The question is which of 9 crystals of space group C2 has a band gap of 0.76 eV, within 0.10 eV. We calculate the band gap with PW91 in SIESTA, one candidate at a time. Earlier calculations already give the volume per atom for every candidate. These values are collected here.

| candidate | volume per atom (Å³) |
|---|---|
| Si2GeO6 | 12.9 |
| Ge3SnO8 | 15.1 |
| Si2GeSnO8 | 14.9 |
| Si3SnO8 | 14.7 |
| ZrSi2GeO8 | 16.0 |
| CO2 | 9.3 |
| ZnCu2SnSe2S2 | 22.3 |
| Y2TaNbO8 | 12.5 |
| ZnIn4CdSe8 | 28.9 |

A useful guide comes from earlier results for crystals of space group C2: where the volume per atom is larger, the band gap is mostly smaller.

1. Our first calculation was for Si2GeO6. Its band gap is 4.30 eV.
2. Too high. We therefore moved to a larger volume per atom and took ZnIn4CdSe8, with 28.9 Å³. It yields 0.80 eV.

This is within the tolerance, so this crystal is the one sought.